The task is to find which of 11 crystals that contain strontium has a maximum atomic spin moment of 3.5 μB, within 0.1 μB. For this, the maximum atomic spin moment of one candidate after another is calculated with PBE, using CP2K. A different method, PBEsol, had been used to relax the crystal structures before these calculations were made.

Earlier calculations have provided the density of states near the Fermi level of all candidates. They are collected in the following table.

| candidate | structure | DOS within 0.2 eV of the Fermi level (states/eV per atom) |
|---|---|---|
| SrFeTeO | Cmcm | 0.47 |
| SrMnTeO | Cmcm | 0.29 |
| Sr2MnFeO6 | P4/mmm | 0.15 |
| Sr2ZrRuO6 | P4/mmm | 0.46 |
| Sr2Ir2O5 | P4/mmm | 0.65 |
| SrMn2PbO6 | Fm-3m | 0.19 |
| BaSrRu2O6 | P4/mmm | 1.03 |
| Sr2MgOsO6 | Fm-3m | 0.35 |
| SrFePt | Imma | 0.71 |
| SrFeO3 | cubic perovskite | 0.21 |
| Sr2CuSbO6 | Fm-3m | 0.19 |

In earlier results for crystals that contain strontium, crystals with a higher density of states near the Fermi level mostly showed a smaller maximum atomic spin moment. Candidates are therefore picked with this trend in mind. The calculation is first made for BaSrRu2O6, giving 0.0 μB. This result is too low, so a crystal with a lower density of states near the Fermi level is chosen next: Sr2MgOsO6, whose density of states near the Fermi level is 0.35 states/eV per atom. It gives 1.3 μB. The value is too low. The next candidate is therefore Sr2MnFeO6, whose density of states near the Fermi level of 0.15 states/eV per atom is lower, and 3.4 μB is found for it. This crystal is therefore the one that was looked for, and the search is complete.